Solution sheet: biaxial strain in the (0001) plane and the elastic constant C33 of GaBSbAs (R3m)

We look for the biaxial strain in the (0001) plane that brings the elastic constant C33 of GaBSbAs (R3m) to 181 GPa. A deviation of 1 GPa is allowed. The method is PBEsol, in Quantum ESPRESSO. The choice of setting is limited to 0, +0.8, +1.6 and +2.4 %.

We begin at 0 % and get 192 GPa. The first value was too high, and it came from an end setting. Only one direction is open. The next run uses +0.8 % and gives 186 GPa. From the last two runs, a straight line puts the target at about +1.47 %. The nearest setting is +1.6 %. There we get 181 GPa. This is within the tolerance. The search ends.